## Finding the pressure that gives TaSiSnC (Pmm2) a chosen density

Calculations with PBEsol, run in VASP, can tell us at which pressure the density of TaSiSnC (Pmm2) comes to 8.858 g/cm³, within a tolerance of 0.030 g/cm³. The calculations can only be carried out at a fixed set of settings, namely 0, 2.5, 5, 7.5 and 10 GPa.

A first calculation at 7.5 GPa yields 8.998 g/cm³. With the current result too high, physics offers a clear hint: pressure raises the density. Following that hint, the search moves to 2.5 GPa, which gives 8.700 g/cm³. If the result changed in a straight line, the target would lie at about 5.2 GPa. The run at 5 GPa, the nearest available setting, gives 8.852 g/cm³. This is close enough to the target of 8.858 g/cm³, so the search stops after three runs.